### Search over pressure for a target lattice parameter c of LiAuO (Fddd)

Target: lattice parameter c of LiAuO (Fddd) equal to 9.2243 Å (tolerance 0.0300 Å). Varied: pressure. Method: PBE, VASP 6.6.1. Runs exist for 0, 5, 10, 15 and 20 GPa only. Other settings are not covered.

Starting value: 9.8133 Å at 0 GPa. The current value is too high. Since pressure usually shortens the lattice parameters, the next setting is 5 GPa, which gives 9.6347 Å.

A linear estimate based on the last two runs gives 16.5 GPa. The closest available setting is 15 GPa. It yields 9.3480 Å. From the last two points, a straight line predicts the target at about 19.3 GPa. Running at 20 GPa, the nearest available value, gives 9.2266 Å. That lies within the tolerance, so no further runs are made.